For InAgSe2 (R-3m), a lattice parameter b of 4.19 Å is wanted, with a tolerance of 0.01 Å. The share of Se replaced by Te is changed from run to run, and the lattice parameter b is calculated each time with PET-OMAD-S in UPET 0.3.1. For this question, the settings at which runs can be carried out are 0, 16.7, 50, 83.3 and 100 %, and no others.

A value of 4.15 Å is found in the first run, which is made at 83.3 %. This value is too low. From a single run it cannot be told in which direction to go, so a second run is made at 100 %. It gives 4.19 Å. This is within the tolerance, so the search is complete.